I tried to identify which of 8 crystals that contain lithium has an effective hole mass matching 1.117 mₑ within 0.050 mₑ. For this I ran PBE+D3(BJ) calculations in VASP 6.6.1, one candidate at a time. The crystal structures used here had already been relaxed with PBE. I started from earlier calculations of the band gap, which I collected for all candidates in this table:

\begin{tabular}{lrr}
\hline
candidate & structure & band gap (eV) \\
\hline
LiAgF2 & R-3m & 1.866 \\
NaLiSeS & P3m1 & 0.649 \\
BaSrLi8B4O12 & Cmmm & 4.071 \\
SrLi8MgB4O12 & P2/m & 4.564 \\
Na2Li2Se3S & P3m1 & 0.480 \\
NaLiSe2 & P3m1 & 0.328 \\
Na2Li2SeS3 & P3m1 & 0.890 \\
NaLiS2 & P3m1 & 1.163 \\
\hline
\end{tabular}

Among crystals that contain lithium, a larger band gap mostly goes with a larger effective hole mass, according to earlier results. This helped me decide which candidate to try.

The search started with BaSrLi8B4O12, whose effective hole mass turned out to be 2.362 mₑ. Because the result was too high, I looked for a smaller band gap and chose LiAgF2 at 1.866 eV. I got 1.108 mₑ. I took this crystal as the answer, having made two runs.